A hunt through crystals of four elements for a target volume per atom

We are looking for a crystal with a volume per atom of 20.92 Å³, within 0.20 Å³, among 14 crystals of four elements. The volume per atom of each candidate is calculated with PBE+D3(BJ) in VASP, one by one.

Each candidate's mean atomic mass is known in advance, as the table shows:

| candidate | structure | mean atomic mass (u) |
|---|---|---|
| VInAs2Cl2 | Amm2 | 64 |
| Ti2AsPCl2 | Pm | 45 |
| MgAlGaS4 | R3m | 36 |
| Mo2TeSeS2 | R3m | 77 |
| W3MoTeSe7 | Pm | 111 |
| Sr2FeBr2O2 | I4/mmm | 60 |
| HfWSe2S2 | Pm | 97 |
| Nb2Sn2Se5S3 | P3m1 | 76 |
| WMoTe2S2 | Cm | 100 |
| HfTaSe3S | P3m1 | 105 |
| MgZn2HgTe4 | P-4m2 | 108 |
| TaWTeSe3 | P3m1 | 122 |
| Ta2PN2F | Pc | 73 |
| Ti3WSe5S3 | Pm | 68 |

For crystals of four elements, earlier results show that mean atomic mass and volume per atom tend to rise together: a higher mean atomic mass mostly means a larger volume per atom. We use this to pick the next candidate. The search begins with TaWTeSe3, giving 21.68 Å³. The value lies above the target. A crystal with a lower mean atomic mass should help, so W3MoTeSe7 (111 u) is next, giving 20.98 Å³. With this result, the search is over: this is the crystal we wanted, found after two runs.